Which of the 11 films with (100) faces has an ionisation energy of 4.588 eV, within 0.100 eV, is found by calculating candidates in turn with PBEsol in VASP. The table gives the mean nearest-neighbour distance of the candidates, taken from earlier calculations.

```
candidate        crystal structure    film  mean nearest-neighbour distance (Å)
Sc3AlN4(100)                I4/mmm  11.0 Å                                 2.11
MgZn2O3(100)                Cmc2_1   9.7 Å                                 1.93
Al5Sb3As2(100)               I-4m2   4.2 Å                                 2.51
NaZnP(100)                  P4/nmm   6.0 Å                                 2.56
CdCu2GeSe4(100)              I-42m  14.3 Å                                 2.37
In5As2P3(100)                I-4m2   6.3 Å                                 2.56
Zn2AgBO4(100)                I-42m  11.8 Å                                 1.70
Mg3Zn2HgO6(100)                 C2   9.8 Å                                 1.95
CdO(100)                  P4_2/mnm   6.1 Å                                 2.09
Ga3In2Sb5(100)                Imm2   8.9 Å                                 2.68
NaNO2(100)                    Imm2   7.1 Å                                 1.54
```

Among films with (100) faces, a larger mean nearest-neighbour distance has mostly gone with a lower ionisation energy in earlier results. The search uses this as a guide. For NaNO2(100), the first candidate, the calculated ionisation energy is 5.590 eV. The value is above the target. The next candidate, Mg3Zn2HgO6(100), has a larger mean nearest-neighbour distance of 1.95 Å and yields 5.902 eV. Mg3Zn2HgO6(100) breaks the rule of thumb: its result is further from the target. Other factors than the mean nearest-neighbour distance matter here. The search continues. Since the value exceeds the target, we move to a larger mean nearest-neighbour distance and take Al5Sb3As2(100), whose mean nearest-neighbour distance is 2.51 Å. The result is 5.114 eV. Too high, so a larger mean nearest-neighbour distance is chosen: Ga3In2Sb5(100), at 2.68 Å. Result: 4.587 eV. This crystal meets the target 4.588 eV within the tolerance, so it is the one sought. The search ends after four runs.